Task: find which of 12 crystals of space group P-4m2 has a band gap of 1.66 eV, within 0.08 eV. The band gap is calculated for one candidate at a time with r2SCAN in the unnamed plane-wave code.

The table below gives the mean atomic mass of every candidate, known in advance.

```
candidate	mean atomic mass (u)
ZrTiS4	44.56
GeC3	27.17
ZrTiO4	33.85
Ga2PN	46.11
AlSbAs2	74.65
Y2O3	45.16
Zn3CdO4	46.57
ZrTiNi2Ge2	66.96
Al3AsP2	36.30
ZrTiSe4	75.83
Cd4Te3Se	113.93
ZrHfSe4	97.60
```

For crystals of space group P-4m2, earlier results link a higher mean atomic mass to a mostly smaller band gap. The next candidate is chosen on that basis.

The search begins with Cd4Te3Se, for which the result is 1.03 eV. This is too low, so a crystal with a lower mean atomic mass is next: ZrHfSe4, with 97.60 u. It gives 0.65 eV. The value for ZrHfSe4 went the wrong way, which shows that mean atomic mass is not all that counts. The search proceeds. Since the result is below target, AlSbAs2 is chosen for its lower mean atomic mass of 74.65 u. It gives 0.00 eV. The result for AlSbAs2 moved away from the target, against the rule of thumb. Mean atomic mass is therefore not the only factor. The search continues. Since the result is below target, GeC3 is chosen for its lower mean atomic mass of 27.17 u. It gives 1.64 eV. That matches the target of 1.66 eV, so this crystal is the one sought. The search is complete after four runs.